We looked for a crystal among 12 films that contain gallium whose minimum direct gap is 0.446 eV, within 0.060 eV, calculating one candidate at a time using PBEsol in VASP. The table lists the mean nearest-neighbour distance of the candidates, as obtained in earlier calculations.

| candidate | crystal structure | film | mean nearest-neighbour distance (Å) |
|---|---|---|---|
| AlGaHgO4(11-20) | R3m | 6.3 Å | 1.88 |
| Ga2O3(0001) | R-3c | 4.5 Å | 1.83 |
| Ga3As2P(010) | Imm2 | 17.8 Å | 2.38 |
| Al2GaP3(100) | Imm2 | 3.9 Å | 2.29 |
| Al2GaN3(010) | – | 14 Å, Al at the surface | 1.87 |
| Al4GaSb2P3(11-20) | R3m | 8.1 Å | 2.43 |
| GaInP2(11-20) | R3m | 7.9 Å | 2.32 |
| GaIn2As2P(010) | Cm | 8.3 Å | 2.44 |
| AlGaAsP(010) | Pmc2_1 | 6.8 Å | 2.37 |
| Ga2InSb3(11-20) | P3m1 | 8.8 Å | 2.67 |
| Ga2In3AsP4(010) | Imm2 | 4.1 Å | 2.40 |
| GaIn4Sb2P3(11-20) | R3m | 6.4 Å | 2.55 |

Earlier data on films that contain gallium point the way here. Those with a larger mean nearest-neighbour distance mostly show a smaller minimum direct gap.

1. The search begins with AlGaAsP(010), which gives 1.279 eV.
2. That is too high, so a crystal with a larger mean nearest-neighbour distance comes next: GaIn4Sb2P3(11-20), with a mean nearest-neighbour distance of 2.55 Å. It gives 0.422 eV.

That settles it. This crystal is the one looked for, after two runs in total.